One candidate at a time, MS2 calculations in GPAW give the minimum direct gap of 12 crystals of space group P3m1 until one reaches 0.447 eV, within 0.090 eV. Geometries were taken from PBEsol relaxations done before these calculations. The mean atomic mass is already known for every candidate:

| candidate | mean atomic mass (u) |
|---|---|
| In3AsP2 | 80 |
| ZnCdHgTe3 | 127 |
| Al3SbAsP | 51 |
| Si2Sn | 58 |
| Si3GeC4 | 26 |
| GaAlP2 | 40 |
| Pb3TeSeS | 143 |
| ScAlGaN3 | 31 |
| AlGa2InP4 | 51 |
| GaAlAs2 | 62 |
| YAlN2 | 36 |
| AlIn3P4 | 62 |

For crystals of space group P3m1, a higher mean atomic mass has mostly come with a smaller minimum direct gap in earlier results, and the choice uses this.

To begin, AlGa2InP4 was calculated. It gives 1.380 eV.

Above target, so In3AsP2 is chosen for its higher mean atomic mass of 80 u. It yields 0.591 eV.

To bring the value down, the next candidate has a higher mean atomic mass: ZnCdHgTe3 (127 u). It returns 0.430 eV.

This is the crystal that was looked for.